We used UPET with PET-OMAD-S to work out which biaxial strain in the (0001) plane gave La2PN (R-3m) a strain normal to the plane of 0.61 %, allowing 0.10 % either way. Only the settings -1, -0.5, +0.5 and +1 % are admissible for the calculations.

To begin with we ran at +0.5 %, and the result was -0.61 %.

At this point the value was too low. We knew that a crystal that is stretched in a plane usually gets thinner across it, so we moved to -1 %, which gave 1.15 %.

Joining the last two results with a straight line pointed to about -0.54 % for the target. The run at -0.5 %, the nearest available setting, gave 0.57 %.

So -0.5 % did it, with 0.57 %.